Which of 8 sheets that contain oxygen has a minimum direct gap of 3.710 eV, within 0.100 eV? We calculate the minimum direct gap one candidate at a time with r2SCAN+D3(BJ) in the unnamed code.

Values of the mean nearest-neighbour distance from earlier calculations are available for all candidates and appear in the table that follows.

| candidate | form | mean nearest-neighbour distance (Å) |
|---|---|---|
| ZnSn3O4 | 3 layers | 2.073 |
| BiBrO | 2 layers | 2.607 |
| CdMoTeO6 | single layer | 1.860 |
| MgSn5O6 | 2 layers | 2.121 |
| Al2Si4O11 | 2 layers | 1.628 |
| NbBr2O | 2 layers | 2.223 |
| AgNO2 | single layer | 1.464 |
| NbI2O | 3 layers | 2.332 |

Previous results for sheets that contain oxygen suggest that their minimum direct gap mostly falls as the mean nearest-neighbour distance rises, being smaller where the mean nearest-neighbour distance is larger. This relation guided which candidates were tried.

1. The first calculation, for NbI2O, yields 1.131 eV.
2. The value falls short of the target, so the next candidate has a smaller mean nearest-neighbour distance. This is Al2Si4O11, with 1.628 Å, and it gives 5.051 eV.
3. A straight line through the last two results puts the target at a mean nearest-neighbour distance of about 1.869 Å. Of the remaining candidates, CdMoTeO6 comes closest (1.860 Å), and it gives 3.710 eV.

The search thus ends with this crystal as the one that was sought.